Which of these 14 crystals of space group R-3 reaches a density of 3.528 g/cm³? A miss of up to 0.200 g/cm³ is allowed. We compute the density of one candidate after another, using PET-OMat-S in UPET 0.3.1. The known values of mean atomic mass for the candidates are as follows.

| candidate | mean atomic mass (u) |
|---|---|
| Mn3RuTe8 | 107.2 |
| MgTiO3 | 24.0 |
| Ba2TaSbS6 | 77.0 |
| MgSiSe3 | 57.9 |
| La2TiZnO6 | 48.7 |
| HfNiO3 | 57.0 |
| TiIrO3 | 57.6 |
| Hf3CN | 112.3 |
| ScGaO3 | 32.5 |
| Ga2S3 | 47.1 |
| MnGeO3 | 35.1 |
| Na2PtO6 | 37.5 |
| PTe3H | 83.0 |
| ScVB2O6 | 21.4 |

Earlier results for crystals of space group R-3 show a pattern. Those with a higher mean atomic mass mostly have a higher density. This guides our choice. We begin with Ga2S3. It gives 4.022 g/cm³. This is above the target. Next comes MnGeO3, whose mean atomic mass is lower: 35.1 u. It gives 5.330 g/cm³. The result for MnGeO3 moved away from the target, against the rule of thumb. So the mean atomic mass is not all that counts. We carry on. A lower mean atomic mass should bring the value down. So we try MgTiO3, at 24.0 u. The result is 3.784 g/cm³. Drawing a straight line through the last two results suggests a mean atomic mass of about 22.2 u. Next is ScVB2O6, which comes nearest with 21.4 u. It returns 3.598 g/cm³. ScVB2O6 meets the target with 3.598 g/cm³. The search took four runs.